## Al5GaN6 (Cm): minimum direct gap against biaxial strain in the (001) plane

Which biaxial strain in the (001) plane brings the minimum direct gap of Al5GaN6 (Cm) to 4.90 eV? We accept results within 0.02 eV. Each run is done with GPAW at the HSE06@PBE level. We did not relax the structures again here. They had already been relaxed with PBE. Only the settings -2, -1, 0, +1 and +2 % are available for runs.

At -2 %, the first calculation gives 5.08 eV.
The opening run used one end of the settings. Its value is above what we want. Only the settings on one side can help now. With 0 %, the result is 4.90 eV.
This matches 4.90 eV within the tolerance. No further runs are needed.